Out of 13 crystals of space group P6_3/mmc, we want the one with a maximum zone-centre phonon frequency without LO shift of 234.87 cm⁻¹ within 30.00 cm⁻¹. The maximum zone-centre phonon frequency without LO shift comes from PBEsol calculations in VASP 6.6.1, done candidate by candidate.

For each candidate, the volume per atom is known from earlier calculations and is given in the following table.

\begin{tabular}{lr}
\hline
candidate & volume per atom (Å³) \\
\hline
Nb2SiAs & 17.13 \\
HfRe2 & 16.81 \\
V4SiC3 & 9.91 \\
AuSiB & 13.68 \\
CaIn2P2 & 24.21 \\
LiAlC & 11.65 \\
LiBC & 7.53 \\
Ta4SiC3 & 12.25 \\
Mg & 22.59 \\
CsNa2 & 53.93 \\
LaAlO3 & 13.36 \\
LiGaC & 12.09 \\
LiInC & 14.70 \\
\hline
\end{tabular}

A useful guide for crystals of space group P6_3/mmc: in earlier results, a larger volume per atom mostly came with a lower maximum zone-centre phonon frequency without LO shift. We choose candidates with this in mind.

For AuSiB, the first candidate, the maximum zone-centre phonon frequency without LO shift is 753.81 cm⁻¹. That is too high, so next we take a crystal with a larger volume per atom: Mg, whose volume per atom is 22.59 Å³. It gives 254.39 cm⁻¹. This is within the tolerance, so the search ends with this crystal after two runs.